## Finding the biaxial strain in the (0001) plane at which BaVSe3 (P6_3/mmc) reaches a target density

To locate the biaxial strain in the (0001) plane at which BaVSe3 (P6_3/mmc) attains a density of 5.460 g/cm³ within 0.010 g/cm³, we performed PBE calculations in Quantum ESPRESSO at several settings. Only the settings -1, 0, +1 and +2 % are admissible in the runs, which means that the search proceeds over these values alone.

Starting at 0 %, we obtain 5.546 g/cm³. As the current result is too high and stretching a crystal usually lowers its density, the search continues on the side this indicates, with +1 %. That run gives 5.467 g/cm³. The target of 5.460 g/cm³ is thus met within the tolerance, which concludes the search.